**Search over strain along [001] under uniaxial stress for a chosen uniaxial stress of SrRuO3 (I4/mcm)**

At which strain along [001] under uniaxial stress does the uniaxial stress of SrRuO3 (I4/mcm) come to 1.32 GPa, within 0.20 GPa? This was answered with r2SCAN calculations in VASP. Runs were possible only at -1, -0.5, +0.5 and +1 %.

The first run, at -1 %, gave -2.57 GPa. The value so far was too low. Since more stretching needs more tensile stress, the next run used -0.5 %, which gave -1.26 GPa. From a straight line through the last two points, the target lay at about +0.48 %. A run at the nearest available setting, +0.5 %, returned 1.21 GPa. That met the target of 1.32 GPa within the tolerance, which closed the search.